Target: a mean nearest-neighbour distance of 2.064 Å for ZrHf2NbO8 (Pmm2), within 0.001 Å. Parameter: biaxial strain in the (001) plane. Method: SevenNet-l3i5 in SevenNet 0.13.0. Settings other than -1.5, -0.75, 0, +0.75 and +1.5 % cannot be run.

The search starts at +1.5 %, with a result of 2.070 Å. The last value is too high. Because stretching a crystal usually moves its atoms apart, the search moves to +0.75 %. The result there is 2.064 Å. The result is within the tolerance, so no further runs are needed. Total: two runs.